**Using biaxial strain in the (001) plane to adjust the maximum atomic spin moment of ZrCrN2 (P4/mmm)**

The goal is a maximum atomic spin moment of 2.73 μB for ZrCrN2 (P4/mmm), with a tolerance of 0.01 μB. We vary the biaxial strain in the (001) plane and calculate each case with PBEsol in VASP. The available settings are limited to 0, +0.75, +1.5 and +2.25 %. Other settings cannot be computed.

The search begins at 0 %, and this run gives 2.67 μB. The opening run, at one extreme of the settings, fell short of the target. Because of this, only settings on one side are left. We try +0.75 % next and obtain 2.70 μB.

A straight line through the last two runs reaches the target at about +1.50 %. The nearest available setting is +1.5 %, which gives 2.73 μB. We are now within the tolerance, and the search is complete.